### How the pressure sets the lattice parameter c of ScAlO3 (R-3c)

At which pressure does the lattice parameter c of ScAlO3 (R-3c) reach 12.410 Å, within 0.030 Å? We answer this with rigid-ion Morse calculations in LAMMPS 22 Jul 2025. Runs are only possible at the following settings: 0, 5, 10, 15 and 20 GPa.

The search begins at 0 GPa, with a result of 12.808 Å. So far the value is too high. Since pressure usually shortens the lattice parameters, the next run moves to the side that this points to, with 10 GPa, and gives 12.516 Å. A straight line through the last two runs reaches the target at about 13.6 GPa. The nearest available setting is 15 GPa, which gives 12.392 Å. This meets the tolerance, and the search ends here, having taken three runs in total.